Volume per atom of SiC (wurtzite) as a function of biaxial strain in the (0001) plane

At which biaxial strain in the (0001) plane does SiC (wurtzite) attain a volume per atom of 9.986 Å³, to within 0.040 Å³? This was determined from PET-OMAD-S calculations performed with UPET. Calculations are available only at the following settings: -2, -1, 0, +1 and +2 %.

The first run, at 0 %, gives 10.356 Å³. It is known that stretching a crystal usually gives it more volume. As the value so far was too high, the search moved to -1 %, where the result was 10.170 Å³. Drawing a straight line through the two most recent runs gives an estimate of about -2.0 %. The nearest setting available is -2 %, which yields 9.992 Å³. This lies within the tolerance of the target value, and the search therefore stops here.